Among 10 films that contain oxygen, we want one whose electron affinity is 2.335 eV, within 0.100 eV. The electron affinity comes from PBE calculations in CP2K 2026.2, one crystal at a time. We did not relax the structures with the same method. The relaxation was done before, with LDA.

We already know the band gap of every candidate from earlier calculations:

| candidate | crystal structure | film | band gap (eV) |
|---|---|---|---|
| NbAlO4(010) | Cmmm | 12.9 Å | 1.54 |
| ZrO2(110) | I4_1/amd | 4.2 Å | 2.83 |
| LiGaO2(11-20) | R-3m | 8.7 Å | 2.75 |
| NaCNO(11-20) | R3m | 6.9 Å | 4.70 |
| Na4Br2O(001) | I4/mmm | 14.5 Å | 2.20 |
| CdO(110) | – | 14 Å, Cd at the surface | 0.33 |
| Bi2SeO2(101) | I4/mmm | 7.3 Å | 1.79 |
| Al2CO(11-20) | P-6m2 | 5.1 Å | 2.11 |
| MgZnO2(010) | Cm | 8.1 Å | 2.14 |
| MgZn2O3(11-20) | P3m1 | 8.0 Å | 1.76 |

This rule holds for films that contain oxygen in earlier results: if the band gap is larger, the electron affinity is mostly smaller. It guides the search.

1. Candidate 1 is MgZn2O3(11-20). We get an electron affinity of 3.833 eV.
2. The result is too high. Next comes a crystal with a larger band gap. We take ZrO2(110) (2.83 eV) and get 2.335 eV.

The search ends here, after two runs. This is the crystal we looked for.